### Finding the share of Zn replaced by Cd that gives Mg2Zn3O5 (Cm) the wanted mean nearest-neighbour distance

Goal: find the share of Zn replaced by Cd that brings the mean nearest-neighbour distance of Mg2Zn3O5 (Cm) to 2.0146 Å, give or take 0.0030 Å. Method: PBEsol, code: VASP. The setup allows runs at 0, 33.3, 66.7 and 100 % and at nothing in between.

Our first setting is 100 %. It gives 2.0373 Å. The first run sat at one end of the available range and came out too high, so only settings on one side remain. The next run uses 66.7 % and gives 2.0134 Å. That is within the tolerance, so the search ends here.